The maximum zone-centre phonon frequency without LO shift of crystals of three elements compared with a target value

Using PBE in VASP, we calculate the maximum zone-centre phonon frequency without LO shift of 13 crystals of three elements one by one until one reaches 226.0 cm⁻¹, within 20.0 cm⁻¹. Earlier calculations give the volume per atom for every candidate, as listed below.

\begin{tabular}{lrr}
\hline
candidate & structure & volume per atom (Å³) \\
\hline
InHO2 & Pmn2\_1 & 10.405 \\
AlSb2As3 & P3m1 & 32.234 \\
Al4RhRu3 & Im-3m & 13.521 \\
MgZnTe2 & R3m & 31.990 \\
ZrHf3Se8 & P-4m2 & 23.983 \\
HfCoSi & half-Heusler & 16.116 \\
NiPtSi & I-4m2 & 14.205 \\
ZrHfSe4 & P-4m2 & 24.077 \\
Y3InN4 & C2/m & 14.356 \\
Mo2AsP & Pmn2\_1 & 15.533 \\
Li4FeF7 & F-43m & 12.335 \\
Ge2SnPb & P-4m2 & 31.696 \\
LiPbI3 & cubic perovskite & 51.081 \\
\hline
\end{tabular}

Earlier data on crystals of three elements show a tendency that helps here. Those with a larger volume per atom mostly have a lower maximum zone-centre phonon frequency without LO shift, and the next candidate is chosen accordingly.

1. For Al4RhRu3, the first candidate, the calculated maximum zone-centre phonon frequency without LO shift is 348.9 cm⁻¹.
2. That is too high, so the next candidate has a larger volume per atom: HfCoSi, with 16.116 Å³. It gives 255.1 cm⁻¹.
3. The value is too high. A larger volume per atom should help, so ZrHf3Se8 (23.983 Å³) is next. Its result is 227.8 cm⁻¹.

That is within the tolerance of the target, and this crystal is the one we wanted.